This brief looks for the pressure at which SiO2 (P4_12_12) has a lattice parameter c of 7.039 Å, to within 0.040 Å. The calculations use PET-OMAD-S and are run with UPET. For reference, the available settings are 0, 1.5, 3 and 6 GPa, and no others.

Starting at 6 GPa, the calculation gives 6.267 Å. The value so far is too low. Since pressure usually shortens the lattice parameters, the next run moves to 3 GPa, which gives 6.512 Å.

Continuing in the same direction, the next run is at 0 GPa, with a result of 7.025 Å. This falls within the tolerance, so the search is complete.